I have 13 crystals that contain gallium to choose from, and I want one with a volume per atom of 10.312 Å³ within 0.600 Å³. I compute the volume per atom for one candidate at a time, with r2SCAN in the unnamed plane-wave code.

For every candidate I already have the mean atomic mass, given in this table.

```
candidate	structure	mean atomic mass (u)
GaAg	WC type	89
Be3Ga	P-6m2	24
ScAlGa4N6	Cm	36
Ga4SiGeS2	I-4	55
NbGaO4	P2/c	38
NaGa2AgTe4	I-4	98
Ga2CdO4	I-4	45
Al3GaIn2As6	P3m1	69
GaIn2AsP2	Imm2	73
Ga3Sb2As	Cmc2_1	88
LaYGa2O6	P4/mmm	46
AlGa3AsN3	P3m1	44
Sc3Al3Ga2B4N12	P3	24
```

I used a trend from earlier results for crystals that contain gallium. Those with a higher mean atomic mass mostly also have a larger volume per atom. The first calculation, for GaAg, gives 16.987 Å³. The value is above the target. I therefore chose Al3GaIn2As6, with its lower mean atomic mass of 69 u, and got 24.652 Å³. For Al3GaIn2As6 the value moved the wrong way, contrary to what the rule of thumb suggests. So the mean atomic mass does not decide everything, and I carry on. Since the result is too high, I moved to Sc3Al3Ga2B4N12, whose mean atomic mass is lower at 24 u. The result is 9.822 Å³. This crystal meets the target of 10.312 Å³, and I stopped the search here.